The aim is to find the thickness of a film with (110) faces at which Ca (fcc) has a density of states near the Fermi level of 1.62 states/eV per atom, within 0.01 states/eV per atom. Each run is a PBEsol calculation in GPAW. The available settings are 5.8, 9.6, 13.5 and 17.4 Å, and no others can be run.

The search starts at 13.5 Å. The result is 1.39 states/eV per atom.
That is too low. One run does not show which way to go, so a second run is made at 17.4 Å. It gives 1.35 states/eV per atom.
The last step took the value further from the target. The next run is at 5.8 Å, on the other side, and gives 1.62 states/eV per atom.
That meets the target within the tolerance, so the search finishes with three runs.